This page tracks a search: what pressure brings the density of BiSbO4 (P-4m2) to 8.98 g/cm³, to within 0.04 g/cm³? The calculations use PBE in GPAW 26.7.0. Only 0, 4, 8 and 12 GPa are available as settings for the runs.

The first run, at 0 GPa, gives 8.22 g/cm³. With the value too low, we turn to 8 GPa, because pressure raises the density. This run gives 8.76 g/cm³. Fitting a straight line to the last two runs puts the target near 11.3 GPa. We take 12 GPa, the closest setting, which yields 8.97 g/cm³. That is close enough to the target of 8.98 g/cm³, and the search ends.